The target is a band gap of 1.39 eV, within 0.09 eV, among 9 crystals of space group Pmm2. We evaluate the candidates singly with PBE in CP2K. We take the crystal structures as relaxed with PBEsol and do not relax them again. For every candidate, we know the mean atomic mass in advance, as the table shows.

| candidate | mean atomic mass (u) |
|---|---|
| NaLiTa2O6 | 48.8 |
| Zr3HfO8 | 48.3 |
| Zr3HfSe8 | 90.3 |
| Zr3HfS8 | 59.1 |
| ScGa2Mo | 70.1 |
| ZrW3Si4 | 94.4 |
| AlCoCu4Ag2 | 69.5 |
| Ba2HfTiO6 | 59.7 |
| ZrHfCr2N4 | 53.7 |

The search draws on earlier results for crystals of space group Pmm2, in which the band gap is mostly smaller where the mean atomic mass is higher.

For Ba2HfTiO6, the first candidate, we obtain a band gap of 2.35 eV.

Too high. The next candidate, ScGa2Mo, has a higher mean atomic mass (70.1 u) and yields 0.00 eV.

The value falls short, so we move to AlCoCu4Ag2, with a lower mean atomic mass of 69.5 u. It returns 0.00 eV.

The screening stops at this point. For the target of 1.39 eV, the results so far and the guiding rule call for a mean atomic mass between 59.7 u and 69.5 u. None of the candidates still untried lies in that interval. Of the crystals computed, Ba2HfTiO6 comes closest, with 2.35 eV.